# Finding the right biaxial strain in the (010) plane for a chosen volume per atom in Ni3Sn2Bi2 (Cm)

The aim is to find the biaxial strain in the (010) plane that gives Ni3Sn2Bi2 (Cm) a volume per atom of 18.423 Å³, within 0.030 Å³. This is worked out with a series of calculations using LDA in CP2K 2026.2. Results can be obtained for -3, -2, -1 and 0 % and nothing in between.

The first run, at -3 %, gives 17.866 Å³.

Physics gives a clear hint here, since stretching a crystal usually gives it more volume. As the value so far is too low, the next step is -2 %, which yields 18.049 Å³.

A straight line through the last two runs reaches the target at about 0.0 %. The nearest available setting is 0 %, which gives 18.419 Å³.

This is close enough to the target of 18.423 Å³, and the search stops.